**Films with (010) faces: identification of a crystal with a specified ionisation energy**

The search covers 14 films with (010) faces, with the aim of finding an ionisation energy of 4.179 eV (tolerance 0.100 eV). Candidates were calculated one after another with PBEsol in Quantum ESPRESSO.

The mean nearest-neighbour distance of each candidate, taken from earlier calculations, is listed below.

| candidate | crystal structure | film | mean nearest-neighbour distance (Å) |
|---|---|---|---|
| Li2HfO3(010) | C2/c | 4.5 Å | 2.025 |
| Sc3AlInN5(010) | Cm | 8.9 Å | 2.127 |
| ZnCd2SeS2(010) | Imm2 | 6.1 Å | 2.391 |
| Sc2GeTe2Se2(010) | Imm2 | 5.7 Å | 2.655 |
| AlIn2P3(010) | Cc | 12.2 Å | 2.410 |
| Mg2CdO3(010) | Immm | 8.9 Å | 2.141 |
| Ba2LaTaO6(010) | C2/m | 12.1 Å | 2.146 |
| Li3Al2GaO6(010) | C2/m | 8.5 Å | 1.890 |
| K3Se2Cl3O7(010) | – | 8 Å, Se at the surface | 1.822 |
| HfTiO4(010) | P2_12_12 | 5.1 Å | 1.858 |
| TaNbO5(010) | Cm | 9.6 Å | 1.883 |
| SnSiO4(010) | Cmmm | 16.1 Å | 1.843 |
| Sc3InN4(010) | C2/m | 8.0 Å | 2.137 |
| Cd3SeS2(010) | Imm2 | 18.8 Å | 2.518 |

Earlier results for films with (010) faces show that those with a larger mean nearest-neighbour distance mostly have a lower ionisation energy. This trend guided the choice of candidates.

1. For Sc3InN4(010), the first candidate, the calculated ionisation energy is 3.808 eV.
2. The value lies below the target. Li2HfO3(010), whose mean nearest-neighbour distance is smaller at 2.025 Å, was calculated next and gives 4.847 eV.
3. A straight line through the last two points reaches the target at a mean nearest-neighbour distance of about 2.097 Å. Among the candidates not yet calculated, Sc3AlInN5(010) (2.127 Å) is closest and yields 4.127 eV.

The result matches the target of 4.179 eV within the tolerance, so this is the crystal sought.